We have 9 crystals of space group P3m1 and want the one with a band gap of 1.12 eV, allowing 0.07 eV. The band gap is calculated with vdW-DF-cx in Quantum ESPRESSO 7.5 for one candidate at a time. All calculations start from structures relaxed beforehand with PBEsol. We already know the mean atomic mass of all candidates. They are listed below.

| candidate | mean atomic mass (u) |
|---|---|
| Cd2AsCl | 83.80 |
| SiC | 20.05 |
| Cd2PCl | 72.81 |
| ZnCd2S3 | 64.40 |
| AlGa5N6 | 38.30 |
| Si6Ge7Pb2C | 68.96 |
| Zn2CdSe2S | 72.20 |
| MgCd2S3 | 57.55 |
| BeCd2S3 | 55.00 |

For crystals of space group P3m1, a higher mean atomic mass mostly goes with a smaller band gap, according to earlier results. This helps us decide which candidate to try.

For Si6Ge7Pb2C, our first candidate, the calculation gives 0.00 eV. Since we are below the target, we move to a lower mean atomic mass and try BeCd2S3, with a mean atomic mass of 55.00 u. This gives 1.50 eV. A linear estimate gives a mean atomic mass of about 58.54 u for the target. The nearest remaining candidate is MgCd2S3 (57.55 u), which gives 1.50 eV. We need a lower result, which points to a higher mean atomic mass. ZnCd2S3, with 64.40 u, gives 1.13 eV. We are within the tolerance now, so the search stops here with this crystal after four runs.